Which of 17 crystals that contain cadmium has a maximum zone-centre phonon frequency without LO shift of 177 cm⁻¹, within 20 cm⁻¹? Candidates are calculated one by one with PBEsol in VASP. Earlier calculations give the volume per atom of each candidate:

| candidate | structure | volume per atom (Å³) |
|---|---|---|
| Cd5Se4S | R3m | 27.52 |
| Mg2ZnCdSe4 | Pm | 25.67 |
| Be3CdTe4 | Cm | 24.94 |
| MgCdS2 | I-42d | 23.60 |
| Cd4HgS5 | R3m | 24.95 |
| Mg4CdSe2S3 | R3m | 24.38 |
| MgCdSnS3 | P3m1 | 20.41 |
| Zn3CdO4 | I-42m | 12.82 |
| Na6CdI8 | Fm-3m | 34.45 |
| Be2Cd3TeS4 | I-4m2 | 21.58 |
| ZnCdSnO4 | Pmma | 12.89 |
| MgZnCdO3 | Cm | 13.19 |
| CdSnP2 | P-4m2 | 25.07 |
| Li2CdSi | Heusler | 15.31 |
| KCdAs | P4/nmm | 26.92 |
| ZnAl3GaCdO8 | R3m | 10.27 |
| La2CdSnO6 | P2_1/c | 14.13 |

Among crystals that contain cadmium, those with a larger volume per atom mostly have a lower maximum zone-centre phonon frequency without LO shift, according to earlier results. The choice follows that.

First up: MgCdS2. Result: 349 cm⁻¹. To bring the value down, the next candidate has a larger volume per atom: Cd5Se4S (27.52 Å³). It returns 274 cm⁻¹. Linear estimate from the last two results: a volume per atom near 32.59 Å³. Of the remaining candidates, Na6CdI8, at 34.45 Å³, comes nearest. Result: 177 cm⁻¹. That matches 177 cm⁻¹ within the tolerance, so this is the crystal.